For Rh (fcc), the pressure is sought that brings the change in volume per atom to -2.82 %, within 0.10 %, using GFN1-xTB calculations in tblite. No setting other than 2, 4, 6 and 8 GPa can be run.

The search starts at 8 GPa, which gives -3.70 %.

Since the first run sat at the edge of the available settings and fell short of the target, the search can move in one direction only. 6 GPa comes next and yields -2.86 %. The result lies close enough to -2.82 %, within the tolerance, and the search is complete.